Task: search 11 crystals that contain niobium for a maximum zone-centre phonon frequency without LO shift of 739 cm⁻¹ within 20 cm⁻¹, running MACE-MPA-0 in MACE for one candidate at a time. The candidates, with their known mean atomic mass:

| candidate | mean atomic mass (u) |
|---|---|
| MgNb2O6 (C2/m) | 34 |
| Nb4VAlN6 (P3m1) | 44 |
| LiNbO3 (R-3) | 30 |
| NbCu5 (R-3c) | 68 |
| Ta2NbMoC4 (C2/m) | 75 |
| NbV (Cmmm) | 72 |
| TaNbV2O8 (Pmmm) | 42 |
| CaNb2PbO6 (Amm2) | 53 |
| NbRe2 (CdI2 type) | 155 |
| Nb2V2MoC5 (R-3m) | 44 |
| KSrNbPO6 (F-43m) | 35 |

Earlier results for crystals that contain niobium show mean atomic mass and maximum zone-centre phonon frequency without LO shift mostly moving in opposite directions: a higher mean atomic mass, a lower maximum zone-centre phonon frequency without LO shift. The next candidate is chosen accordingly.

The search begins with Nb4VAlN6, giving 682 cm⁻¹. Too low, so the next pick has a lower mean atomic mass: KSrNbPO6, 35 u, giving 656 cm⁻¹. The result for KSrNbPO6 moved away from the target, against the rule of thumb, so mean atomic mass is not all that counts. The search goes on. To bring the value up, we choose a lower mean atomic mass. LiNbO3 has 30 u and gives 721 cm⁻¹. This is the crystal sought, found after three runs.